The biaxial strain in the (001) plane at which PdPt3Si2Ge2 (Pm) reaches the wanted volume per atom

To find the biaxial strain in the (001) plane that gives PdPt3Si2Ge2 (Pm) a volume per atom of 15.81 Å³ (within 0.03 Å³), I ran the unnamed code with PBEsol at several settings. The calculations can only be done at 0, +1, +2 and +3 %, so those are the values to pick from.

I started at +2 %. That gave 15.75 Å³. We are too low at this point. It is known that stretching a crystal usually gives it more volume. That points to +3 %, which gives 15.90 Å³. No setting hits the target. +2 % and +3 % sit next to each other, and 15.81 Å³ falls between their results. Neither is close enough. The best is +2 % at 15.75 Å³. Linear interpolation puts the target at about +2.4 %.